### Finding the strain along the line at right angles to a shortest lattice vector under uniaxial stress that gives GeBi2Te2Se2 (single layer) a wanted film height

The question is which strain along the line at right angles to a shortest lattice vector under uniaxial stress gives GeBi2Te2Se2 (single layer) a film height of 10.897 Å, to within 0.009 Å, and it is answered by PBE calculations in VASP. Calculations are available only at -2, -1, 0, +1 and +2 %, so the answer has to be chosen from among these settings.

A first calculation at 0 % yields 10.843 Å. The value is below the target, but one run alone does not show the direction, so we try +1 % next and obtain 10.806 Å. On a straight line through the last two points, the target lies at about -1.5 %. The closest setting we can use is -1 %, and there the result is 10.894 Å. The result agrees with 10.897 Å to within the tolerance, and no further runs are needed.

In order of execution, the runs just described are summarised below.

| strain (%) | height (Å) |
|---|---|
| 0 | 10.843 |
| 1 | 10.806 |
| -1 | 10.894 |